Out of 9 crystals that contain selenium, I looked for one with an effective hole mass of 0.19 mₑ, within 0.02 mₑ. Each candidate was calculated in turn using GLLB-SC in GPAW 26.7.0. The geometries come from an earlier relaxation with PBE. The minimum direct gap of each candidate is already known from earlier calculations and is listed in the table below.

```
candidate         structure  minimum direct gap (eV)
MgZnCd2Se4              I-4                    2.281
CdPbSe2                 R3m                    2.509
MgSn4Se2S3               Cm                    0.841
BaTiH2Se2              Pmm2                    1.174
ZrHfSe4               P-4m2                    1.121
NaLiSe         half-Heusler                    5.072
Zn3Cd3TeSe3S2          P31m                    1.744
Mg6ZnSnSe8             C2/m                    1.975
Zn2SeS                P-4m2                    2.628
```

Previous results indicate that, for crystals that contain selenium, those with a larger minimum direct gap tend to have a larger effective hole mass as well. I used this to select the candidates.

I began with CdPbSe2, which gives 0.71 mₑ.

As this is too high, a crystal with a smaller minimum direct gap was needed, and MgSn4Se2S3, at 0.841 eV, gives 0.18 mₑ.

This is close enough to 0.19 mₑ to meet the tolerance, so this crystal is the one that was wanted.